The question is: what biaxial strain in the (010) plane brings the strain normal to the plane of Ni2Pd (C2/c) to 0.696 %, to within 0.100 %? The calculations use PBEsol in VASP. Only the following settings can be used in a run: -1.6, -0.8, +0.8 and +1.6 %.

Starting at -1.6 %, the calculation gives 1.509 %.

At this point the result is too high. It is known that a crystal that is stretched in a plane usually gets thinner across it. Applying this, the next setting is -0.8 %, and the run gives 0.709 %.

No further runs are needed, because this value is within the tolerance. In total, the search took two runs.